**Finding the thickness of a film with (110) faces that gives MnGa (P4/mmm) a wanted density of states near the Fermi level**

Here we search for the thickness of a film with (110) faces that gives MnGa (P4/mmm) a density of states near the Fermi level of 0.65 states/eV per atom, within 0.01 states/eV per atom, using PBEsol in GPAW. Only the settings 5.7, 7.6, 9.4 and 11.3 Å are available for runs.

A first run at 7.6 Å gives 0.75 states/eV per atom. The value is too high. With only one run we cannot yet tell which direction lowers it, so a second run follows at 9.4 Å: 0.71 states/eV per atom.

We need to go further in the same direction. At 11.3 Å, the result is 0.65 states/eV per atom. That is close enough to the target of 0.65 states/eV per atom, and we are done after three runs.